Goal: a phonon-limited electron mobility at 300 K of 384.3 cm²/(V s) for AlBAsN (R3m), within 2.0 cm²/(V s), by choice of strain along [0001] under uniaxial stress. The runs are done with PBEsol in Quantum ESPRESSO 7.5. The mobility also draws on other calculations: HSE06 bands from VASP, and GGA electron–phonon couplings from Quantum ESPRESSO. The calculations can be set up for the following settings and no others: -3, -2, -1 and 0 %.

A first run at -3 % returns 360.3 cm²/(V s). The first result, taken at an end of the range, was too low. This leaves only one direction open. Running with -1 % gives 383.7 cm²/(V s). This falls within the tolerance. The search is complete after two runs.